In this section I look for the pressure that brings the lattice parameter a of GeSn (wurtzite) to 4.288 Å, within 0.002 Å, with calculations done in tblite at the GFN1-xTB level. Only the settings 0, 0.5, 1 and 1.5 GPa were available for the runs.

A first run was made at 0 GPa and gave 4.295 Å.

It is known that pressure usually shortens the lattice parameters. As the current value was too high, this pointed towards 1 GPa, and that run returned 4.272 Å.

A linear estimate from the last two runs puts the target near 0.30 GPa, so I chose the nearest available setting, 0.5 GPa, where the result is 4.283 Å.

Neither 0 GPa nor 0.5 GPa meets the tolerance, although the target of 4.288 Å lies between their results and the two settings are neighbours. The closest result is 4.283 Å, from 0.5 GPa. Drawing a straight line between both results gives about 0.29 GPa for the target.